## Targeting a given maximum zone-centre phonon frequency without LO shift within crystals of two elements

Among 14 crystals of two elements, a crystal with a maximum zone-centre phonon frequency without LO shift of 703 cm⁻¹, within 20 cm⁻¹, was sought. The maximum zone-centre phonon frequency without LO shift was calculated for one candidate at a time with HSE06 in the unnamed plane-wave code. For all candidates, the mean atomic mass is already known and is given in the following table.

| candidate | mean atomic mass (u) |
|---|---|
| TiS2 (P4_2/mnm) | 37.3 |
| CdP2 (Pna2_1) | 58.1 |
| ZrS2 (Fd-3m) | 51.8 |
| MoP (P6_3/mmc) | 63.5 |
| Li3N (ReO3 type) | 8.7 |
| SiC (P6_3mc) | 20.0 |
| Ni3Sn4 (C2/m) | 93.0 |
| NbN (NiAs type) | 53.5 |
| Al7Ag (Cmmm) | 37.1 |
| Al5Mo (R32) | 38.5 |
| ZrS (rock salt) | 61.6 |
| TiC (WC type) | 29.9 |
| Nb2O5 (C2/m) | 38.0 |
| CoCu3 (Cu3Au type) | 62.4 |

Among crystals of two elements, a higher mean atomic mass has mostly gone with a lower maximum zone-centre phonon frequency without LO shift in earlier results, and the selection was made accordingly.

First, ZrS was calculated. The result is 254 cm⁻¹. Since the value falls short of the target, TiC was taken next because of its lower mean atomic mass of 29.9 u. The result is 413 cm⁻¹. This is below the target, so a crystal with a lower mean atomic mass was chosen next: Li3N, whose mean atomic mass is 8.7 u. It gives 688 cm⁻¹. This crystal meets the criterion, and the search stops here.